We need the biaxial strain in the (0001) plane that brings the density of states near the Fermi level of TiMoTe2Se2 (P-6m2) to 0.630 states/eV per atom, within 0.010 states/eV per atom. Runs are made with PBE+D3(BJ) in VASP 6.6.1. The calculations cover -1.6, -0.8, 0, +0.8 and +1.6 %. No other settings are available.

The first run is at 0 %. It gives 0.510 states/eV per atom. That is too low. One run does not show which way to go, so a second run is made at -1.6 %. It gives 0.629 states/eV per atom. The target was 0.630 states/eV per atom. This result is within the tolerance, so the search stops.